I looked for the strain along [001] under uniaxial stress at which the band gap of ZrO2 (I4_1/amd) reaches 3.850 eV, within 0.007 eV, by calculating it with PBEsol in Quantum ESPRESSO 7.5. Only -2.25, -1.5, -0.75 and 0 % can be used as settings.

Starting at 0 %, I obtain 3.904 eV. First run: an extreme setting, and the value is too high. There is nothing further out in that direction, so the search moves the other way. -1.5 % gives 3.831 eV. Since the results at -1.5 % and 0 % bracket the target, the next run was at -0.75 %, between the two. It yields 3.866 eV. No available setting meets the tolerance. The target of 3.850 eV lies between the results for -1.5 % and -0.75 %, which are neighbouring settings, but neither is close enough. The closer of the two is -0.75 %, with 3.866 eV. A straight line between the two results reaches the target at about -1.09 %.

The table below lists all runs described above, in the order in which I carried them out.

| strain (%) | band gap (eV) |
|---|---|
| 0 | 3.904 |
| -1.5 | 3.831 |
| -0.75 | 3.866 |